# Matching a wanted change in volume per atom within point defects in crystals that contain selenium

The task is to find, among 14 point defects in crystals that contain selenium, a crystal whose change in volume per atom is 0.85 % within 0.09 %. Calculations with PBE+D3(BJ) in the unnamed code treat one candidate after another. The candidates and their distances to the site's neighbours, as found in earlier calculations, are these:

| candidate | crystal structure | defect | mean distance to neighbours (Å) |
|---|---|---|---|
| GaIn3Te2Se2 | P3m1 | Pb-doped, cell of 32 atoms | 2.96 |
| LuNbSe4 | P-6m2 | Ti-doped, −1% biaxial strain in the (0001) plane, cell of 24 atoms | 2.60 |
| Hf2SeS3 | P3m1 | Lu-doped, cell of 24 atoms | 2.63 |
| V2W2SeS7 | Pm | Fe-doped, cell of 24 atoms | 2.31 |
| W2SeS3 | C2/m | Bi-doped, cell of 24 atoms | 2.67 |
| TaMo3Se2S6 | Pm | N-doped, cell of 24 atoms | 2.00 |
| TaSeS | P3m1 | As-doped, cell of 36 atoms | 2.60 |
| Al8Se5S3 | P3m1 | Zn-doped, cell of 48 atoms | 2.45 |
| GaIn3Se4 | P3m1 | Zn-doped, cell of 32 atoms | 2.53 |
| BiSbTe2Se | R3m | 14.3% As | 2.97 |
| WMoSe2S2 | P3m1 | Fe-doped, cell of 24 atoms | 2.40 |
| In8TeSe6S | Cm | 6.25% Zn | 2.53 |
| NbMoSe2S2 | P-6m2 | As-doped, cell of 24 atoms | 2.65 |
| WSeS | P-6m2 | Te-doped, cell of 48 atoms | 2.70 |

Earlier results for point defects in crystals that contain selenium show that those with a larger distance to the site's neighbours mostly have a larger change in volume per atom. This guides the choice among the candidates.

Starting with Fe-doped WMoSe2S2, we obtain a change in volume per atom of -0.43 %. The result is below the target. We turn to Ti-doped LuNbSe4, whose distance to the site's neighbours is larger at 2.60 Å, and obtain -0.20 %. The last value is too low. A larger distance to the site's neighbours points to Te-doped WSeS, at 2.70 Å, which gives 0.80 %. The result for Te-doped WSeS, 0.80 %, meets the target of 0.85 % after three runs.